Selecting crystals of three elements by maximum atomic spin moment

Goal: find, among 11 crystals of three elements, a crystal whose maximum atomic spin moment is within 0.2 μB of 2.8 μB. The maximum atomic spin moment of each candidate is calculated separately with PBE+U in VASP.

The candidates and their volumes per atom, as obtained in earlier calculations, are as follows.

| candidate | structure | volume per atom (Å³) |
|---|---|---|
| MnIO4 | Pnma | 13.88 |
| CrAg5O4 | Pmn2_1 | 15.55 |
| EuRu2Ge | P6_3/mmc | 18.37 |
| Gd3Au3As4 | I-43d | 22.31 |
| EuInAu | Pnma | 26.46 |
| VWO4 | Pna2_1 | 11.26 |
| YMn7O12 | Im-3 | 10.68 |
| Sr2Ni2O5 | Pbam | 12.86 |
| Cr4CdO9 | P4/n | 12.46 |
| CoRhF5 | C2/c | 13.20 |
| Eu6Zn23Si | Fm-3m | 19.56 |

Earlier results show a trend for crystals of three elements. Those whose volume per atom is larger mostly have a larger maximum atomic spin moment, and this guides the selection. The first candidate is Cr4CdO9, with a maximum atomic spin moment of 2.3 μB. Since the value is below the target, the next candidate has a larger volume per atom: MnIO4 at 13.88 Å³, giving 3.9 μB. A linear estimate from the last two results points to a volume per atom near 12.90 Å³. The closest remaining candidate is Sr2Ni2O5, at 12.86 Å³, with 1.5 μB. From a straight line through the last two points, the target lies at a volume per atom of about 13.41 Å³, so CoRhF5, the nearest remaining candidate at 13.20 Å³, is next and gives 2.8 μB. This crystal fits the requirement within the tolerance, which completes the search after four runs.